Looking among crystals that contain silicon for one with the wanted effective hole mass

Using r2SCAN in VASP, the effective hole mass of 9 crystals that contain silicon is calculated one at a time until one comes to 0.83 mₑ, within 0.20 mₑ. I should mention that the geometries were relaxed with PBE before these calculations were done. The table below lists the band gap for each candidate, taken from earlier calculations.

```
candidate   structure  band gap (eV)
HfSi2SnO8          Cm           3.37
Zr2TiSiO8       I-4m2           3.96
Si14GeSn         Amm2           0.62
Si13Ge3            Cm           0.71
HfCdSi2O7          C2           4.20
HfSiO4         P2_1/m           5.21
Si2GeSnO8        Immm           2.84
Mg2SiSnN4         I-4           2.49
Si3GePb4C8      I-4m2           1.02
```

What helps here is that, for crystals that contain silicon, earlier results show a larger band gap mostly going with a larger effective hole mass. I picked candidates on that basis.

First came Si13Ge3. Its effective hole mass came out at 0.20 mₑ. The result lies below the target. The next candidate was Si3GePb4C8, with a larger band gap of 1.02 eV, and it gave 0.23 mₑ. Since the result is below the target, I moved to a larger band gap and took Si2GeSnO8 (2.84 eV), which gave 1.39 mₑ. A linear estimate from the last two results points to a band gap of about 1.96 eV. I took Mg2SiSnN4, the nearest of those left with 2.49 eV, and got 1.09 mₑ. To answer your question: we did not find a match. The rule guiding the search, together with what we have computed, puts the band gap of the wanted crystal somewhere from 1.02 eV to 2.49 eV. None of the candidates we have not yet tried lies in that window. The nearest result was that of Mg2SiSnN4, with 1.09 mₑ.